**Which of the crystals that contain lead has the desired density?**

Calculations with PET-MAD-S 1.6 in UPET are used to identify which of 13 crystals that contain lead reaches a density of 3.231 g/cm³, within 0.200 g/cm³, by taking the candidates one at a time.

The mean atomic mass is already known for every candidate, and the table below lists it.

\begin{tabular}{lrr}
\hline
candidate & structure & mean atomic mass (u) \\
\hline
VInPb2O6 & P4/mmm & 67.62 \\
HgSnPb2Te4 & P4/mmm & 155.51 \\
PdSn2Pb2 & P2/c & 151.65 \\
KLiPbN2 & P-4m2 & 56.25 \\
PtPb3TeSe3 & P4/mmm & 147.65 \\
Rb2PbO3 & Cmc2\_1 & 71.02 \\
LaPt2GePb & Pmm2 & 161.78 \\
ZnPbSeS & R3m & 95.90 \\
Cs2GePbBr6 & P4/mmm & 102.51 \\
MgPbF4 & P4/mmm & 51.25 \\
Cs2SnPbI6 & P4/m & 135.31 \\
CaAl4PbS8 & P422 & 43.69 \\
CsPbI3 & I4/mcm & 144.16 \\
\hline
\end{tabular}

Since earlier results for crystals that contain lead show that a higher mean atomic mass mostly goes with a higher density, the mean atomic mass of each candidate serves as a guide in choosing which one to try.

For the first candidate, Rb2PbO3, the density is found to be 5.750 g/cm³.

That result is too high, so a crystal with a lower mean atomic mass comes next: MgPbF4, whose mean atomic mass is 51.25 u. It gives 6.365 g/cm³.

MgPbF4 brings the value further from the target, contrary to the guide. The mean atomic mass is therefore not all that counts, and the search continues. Being above the target, the result points toward a lower mean atomic mass, so we calculate CaAl4PbS8 (43.69 u) and find 3.202 g/cm³.

Because this result meets the target of 3.231 g/cm³ within the tolerance, this crystal is the one the search was after.